Using VASP and PBE, we sought the pressure at which the lattice parameter a of CaCuSO (Pmmm) comes to 3.3463 Å, with a tolerance of 0.0200 Å. Runs are available only at 0, 5, 10, 15 and 20 GPa.

The run at 0 GPa comes first and gives 3.6894 Å. The current value is too high. Pressure usually shortens the lattice parameters, so 5 GPa is the next choice, and it gives 3.5336 Å. A linear estimate from the last two runs puts the target at about 11.0 GPa, so we run the closest setting, 10 GPa, and get 3.4077 Å. The step helped but fell short. A run further on, at 15 GPa, gives 3.3005 Å. Neither 10 GPa nor 15 GPa, which are neighbours among the available settings, gives a result within tolerance, although 3.3463 Å lies between the two. The nearest result is 3.3005 Å, from 15 GPa. Interpolating linearly gives about 12.9 GPa.

In order of execution, the runs were as follows.

| pressure (GPa) | a (Å) |
|---|---|
| 0 | 3.6894 |
| 5 | 3.5336 |
| 10 | 3.4077 |
| 15 | 3.3005 |